Suppose we need a crystal with a change in volume per atom of 1.73 %, within 0.08 %, and we have 8 tin-doped crystals to choose from. The change in volume per atom is calculated with BEEF-vdW in VASP 6.6.1, one candidate at a time. Earlier calculations have already provided the distance to the site's neighbours for every candidate, as shown in the table below.

| candidate | crystal structure | defect | mean distance to neighbours (Å) |
|---|---|---|---|
| Sc5Ge3 | P6_3/mcm | Sn-doped, cell of 32 atoms | 3.06 |
| Al3Pt2 | P-3m1 | Sn-doped, cell of 45 atoms | 2.92 |
| GaBAsP | R3m | Sn-doped, −1.2% biaxial strain in the (0001) plane, cell of 28 atoms | 2.49 |
| HfNi2Si2 | I4/mmm | Sn-doped, cell of 25 atoms | 2.48 |
| Al3Cu2 | P-3m1 | Sn-doped, cell of 30 atoms | 2.66 |
| LaGaO3 | R-3c | Sn-doped, cell of 40 atoms | 2.13 |
| Si4GeC2 | R3m | Sn-doped, cell of 42 atoms | 2.47 |
| V3Ge | Pm-3n | Sn-doped, cell of 32 atoms | 2.76 |

Earlier work on tin-doped crystals shows a trend that helps here, since a larger distance to the site's neighbours tends to come with a smaller change in volume per atom. Following this trend, we can pick the next candidate more sensibly.

To get started, we calculate Sn-doped Al3Cu2 and obtain 2.94 %.

This is too high, so we next try a crystal with a larger distance to the site's neighbours: Sn-doped Sc5Ge3, whose distance to the site's neighbours is 3.06 Å. It gives 1.39 %.

A linear estimate from the last two results gives a distance to the site's neighbours of about 2.97 Å. The closest remaining candidate is Sn-doped Al3Pt2, at 2.92 Å. The result is 1.15 %.

Contrary to the rule, Sn-doped Al3Pt2 takes us further from the target. Clearly the distance to the site's neighbours alone does not decide the outcome, so we carry on. Since the result is too low, the next candidate should have a smaller distance to the site's neighbours. Sn-doped V3Ge, at 2.76 Å, gives 1.69 %.

So this is the crystal we were looking for, with a result close enough to 1.73 %. The search took four runs.